### Finding a crystal with a specified effective hole mass among crystals that contain gold

The search is for a crystal among 8 crystals that contain gold whose effective hole mass is 0.56 mₑ within 0.02 mₑ. Calculations with r2SCAN in VASP are done for one candidate at a time.

From earlier calculations, band gap is available for every candidate and is given in the table below.

\begin{tabular}{lrr}
\hline
candidate & structure & band gap (eV) \\
\hline
K2AuSbCl6 & Fm-3m & 0.33 \\
CaAu2SiS4 & I222 & 1.53 \\
Au3AsSe3 & R3c & 1.34 \\
Ca2AuP & Heusler & 0.58 \\
Al3InCu2Au2Te8 & C2 & 0.90 \\
AuBr & I4\_1/amd & 2.36 \\
Na6AgAuO2 & Fm-3m & 1.01 \\
Rb3AuGe4 & Pmmn & 1.07 \\
\hline
\end{tabular}

Among crystals that contain gold, band gap and effective hole mass mostly rise together according to earlier results. This trend was used to pick the next candidate.

For Rb3AuGe4, taken as the first candidate, 0.63 mₑ is obtained. To bring the result down, Na6AgAuO2 was tried, having a smaller band gap of 1.01 eV. It gives 0.57 mₑ. Na6AgAuO2 meets the target with 0.57 mₑ, after two runs.